The question is at what biaxial strain in the (010) plane the volume per atom of TaMoSn2S8 (Pmm2) reaches 21.158 Å³, to within 0.020 Å³. It is answered by calculations with r2SCAN+D3(BJ) in VASP. The set-up allows -0.5, 0, +0.5 and +1 % only, so any answer has to come from one of these.

At +1 % the calculation returns 21.474 Å³. 0 % was chosen next because stretching a crystal usually gives it more volume and the last value was too high. It comes out at 21.147 Å³. This meets the target of 21.158 Å³ to within the tolerance, and the search ends.